One candidate at a time, PBEsol calculations in VASP 6.6.1 give the formation energy of 13 crystals that contain hafnium, until one reaches −0.315 eV/atom within 0.070 eV/atom.

For each candidate, the mean nearest-neighbour distance is already known from previous calculations:

```
candidate,structure,mean nearest-neighbour distance (Å)
Hf5Ga3,P6_3/mcm,2.7392
Hf3Mo2N5,R-3m,2.1990
CaHfTiSnO6,F-43m,2.1214
HfNb2Mo2N5,I4mm,2.1569
Hf2TiN3,C2/m,2.1668
HfNbP2,P-3m1,2.5170
Hf2Ir,I4/mcm,2.7552
HfTiTaCo9,P4mm,2.5015
Hf3TeSe4S,Cm,2.6151
Zr3Hf3AlSn,R-3,2.8047
Zr2HfS6,Immm,2.6611
Hf5Nb3C8,P4/mmm,2.2449
HfZnN2,I4_1/amd,2.1751
```

The choice of candidate follows a pattern seen earlier for crystals that contain hafnium. Where the mean nearest-neighbour distance is larger, the formation energy is mostly higher as well. The first candidate is Hf3TeSe4S, with a formation energy of −1.285 eV/atom. To raise the result, we choose Zr3Hf3AlSn, whose mean nearest-neighbour distance of 2.8047 Å is larger. The calculation gives −0.278 eV/atom. That settles the search: this crystal is the one wanted.